### Using pressure to adjust the mean nearest-neighbour distance of TiWO4 (Cmmm)

Calculations with PBEsol in CP2K are used to answer one question: at which pressure does TiWO4 (Cmmm) reach a mean nearest-neighbour distance of 1.9592 Å, within 0.0010 Å? The available settings are limited to 0, 2.5, 5 and 7.5 GPa. Other settings cannot be computed.

At 0 GPa, the starting point, the value comes out as 1.9670 Å.

Here the result is too high. Since pressure usually brings the atoms closer together, we can tell where to look rather than guess. The next run uses 2.5 GPa, and it yields 1.9595 Å.

This is within the tolerance of the target, so the search ends after two runs.